At what biaxial strain in the (001) plane does the minimum direct gap of ZrSiO4 (I4_1/amd) reach 5.100 eV, within 0.020 eV? This is determined by calculations with PBEsol in VASP. Runs can be carried out at the following settings only: -1, 0, +1 and +2 %.

The first run, at +2 %, gives 4.667 eV. The first value, obtained at the extreme setting, falls short of the target. Only one side is left open, and the next run, with +1 %, gives 4.809 eV. A linear estimate through the two latest runs gives about −1.0 %. The run at the nearest setting, −1 %, yields 5.111 eV. This is within the tolerance, and the search ends here.